Our task is to find the biaxial strain in the (0001) plane that brings the mean nearest-neighbour distance of NbMoN2 (P-6m2) to 2.205 Å, within 0.002 Å. Each trial is a calculation with PBE, run in Quantum ESPRESSO. Runs can only be made at -2, -1, 0, +1 and +2 %.

We start at 0 %. The result is 2.186 Å. Here the result is too low. Since stretching a crystal usually moves its atoms apart, we can tell where to look rather than guess. The next run uses +1 %, and it yields 2.195 Å. A straight line through the last two runs reaches the target at about +2.1 %. The nearest available setting is +2 %, which gives 2.204 Å. This is within the tolerance of the target, so the search ends after three runs.

Here are all the runs from this text, set out in order. The first row is the first run made.

```
strain (%),mean nearest-neighbour distance (Å)
0,2.186
1,2.195
2,2.204
```